Candidate crystals that contain zinc for a prescribed band gap

Out of 13 crystals that contain zinc, one is sought whose band gap equals 1.256 eV within 0.060 eV. The band gap is computed candidate by candidate with HSE06@PBE in GPAW. Before these calculations, all structures had been relaxed with PBE.

The mean atomic mass of each candidate needs no new calculation. It is given in the table below.

```
candidate      structure  mean atomic mass (u)
Zn2GeP2Br2            C2                    61
Mg3ZnGe2Sn2N8         P1                    40
Zn2SO4              P2/c                    32
ZnSeO4              P2/c                    35
ZnHgPb6S8           P2/m                   110
ZnCd2Te3          P6_3mc                   112
Mg5ZnSe6            Cmmm                    55
MgZn2CdTe4          Pmm2                    97
Zn3PbTe2Se2           Pm                   102
SrMgZnN2            P2/c                    41
CaZnIN               R3m                    62
MgZnCd8Se10           Pm                    89
Mg2Zn2CdO5            Cm                    37
```

For crystals that contain zinc, the band gap has mostly decreased as the mean atomic mass increased in earlier results. The choice of the next candidate follows this pattern. First, CaZnIN is examined. Its band gap is 0.906 eV. Since the result is too low, a candidate with a lower mean atomic mass is chosen. SrMgZnN2 has a mean atomic mass of 41 u and gives 2.192 eV. A straight line through the last two results puts the target at a mean atomic mass of about 56 u. Of the remaining candidates, Mg5ZnSe6 comes nearest, with 55 u. It gives 1.383 eV. A linear estimate from the last two results places the target near a mean atomic mass of 57 u. The closest remaining candidate is Zn2GeP2Br2, at 61 u. Its result is 1.222 eV. This crystal is therefore the one sought, and the search ends.